Calculations with PBE+D3(BJ) in Quantum ESPRESSO 7.5, done one candidate at a time, are used to find which of 12 crystals that contain zinc has an effective hole mass of 1.489 mₑ within 0.050 mₑ.

From earlier calculations, the band gap of every candidate is already known:

```
candidate,structure,band gap (eV)
Mg2ZnCl6,C2/m,4.596
ZnSnO2,P4/nmm,1.305
ZnSiN2,R-3m,2.373
Zn2BrCl3,P3m1,3.222
ZnGeN2,R-3m,0.838
ZnHg2Se3,C2,0.727
Zn2SO4,P2/c,2.519
ZnPb3O4,P4mm,1.576
Zn5Se3S2,I-4m2,1.562
ZnPbTe2,P6_3mc,0.369
ZnPS3,C2/m,2.036
ZnPbSe2,R3m,0.626
```

In earlier results for crystals that contain zinc, crystals whose band gap is larger mostly had a larger effective hole mass. The search follows this rule within the family.

ZnPS3 comes first. Its effective hole mass is 0.629 mₑ. Since the result falls short of the target, Zn2BrCl3 follows, its band gap being larger at 3.222 eV. The result is 0.812 mₑ. With the result too low, Mg2ZnCl6 is chosen for its larger band gap of 4.596 eV. It returns 1.490 mₑ. That value meets the target of 1.489 mₑ, so this crystal is the one looked for.